## The hunt for a set minimum direct gap among crystals that contain tantalum

Which of 11 crystals that contain tantalum has a minimum direct gap of 2.446 eV, within 0.100 eV? Calculations with vdW-DF in SIESTA, one candidate at a time, can find out. Structural relaxation was done beforehand, with PBE.

Already on hand for all candidates is the mean atomic mass, given below.

\begin{tabular}{lr}
\hline
candidate & mean atomic mass (u) \\
\hline
KTa2HO6 (R3) & 49.8 \\
LaTa2AlS8 (Cm) & 65.4 \\
K2TaNbO6 (Fm-3m) & 44.8 \\
Ta2AgHO6 (R3) & 56.7 \\
NaTa2HO6 (R3) & 48.2 \\
ScTaPb2O6 (Amm2) & 73.6 \\
LiTa2AgO6 (Cmmm) & 57.3 \\
LaLuTa2S8 (Cm) & 77.7 \\
LiTaO3 (R3c) & 47.2 \\
LaYTa2S8 (Cm) & 70.5 \\
LiTa2HO6 (R3) & 46.6 \\
\hline
\end{tabular}

Guided by earlier results for crystals that contain tantalum, the search relies on the finding that those with a higher mean atomic mass mostly show a smaller minimum direct gap. To begin, KTa2HO6 is calculated. Its minimum direct gap is 3.787 eV. Too high, then. Next is LaTa2AlS8, whose mean atomic mass of 65.4 u is higher, and it yields 1.029 eV. A straight line through the last two results puts the target at a mean atomic mass of about 57.4 u. Of the candidates left, LiTa2AgO6 comes nearest (57.3 u), and it gives 1.696 eV. Below the target, then. Next in line is Ta2AgHO6, chosen for its lower mean atomic mass of 56.7 u, and it gives 2.439 eV. This crystal fits, and the search ends here.